For NaLiSn4As4 (P2/m), I searched for the biaxial strain in the (001) plane that gives a strain normal to the plane of -0.6 %, within 0.1 %. The runs used r2SCAN in VASP 6.6.1. At the moment the only settings I can compute are -1.6, -0.8, +0.8 and +1.6 %.

I started at +1.6 %. That gives -1.4 %. Right now the value is too low. Since a crystal that is stretched in a plane usually gets thinner across it, I moved to -0.8 %. The value there is 0.5 %. The linear estimate from the last two runs is about +0.59 %. I used +0.8 %, the closest setting, and got -0.6 %. That is close enough to the target of -0.6 %, and I stopped there.